Target for YAs (rock salt): a density of 5.805 g/cm³, within 0.007 g/cm³. I change the strain along [001] under uniaxial stress and calculate each setting with PBEsol in VASP. The settings open to me are -2.25, -1.5, -0.75 and 0 %, and nothing else.

At -2.25 % the result is 5.827 g/cm³. So far the result is too high. I know that stretching a crystal usually lowers its density, so the next setting to try was -1.5 %. It gave 5.792 g/cm³. The search ends here. 5.805 g/cm³ lies between what -2.25 % and -1.5 % give, and there is nothing available between them. Both results are outside tolerance. Closest: -1.5 %, 5.792 g/cm³. Linear estimate for the target: about -1.78 %.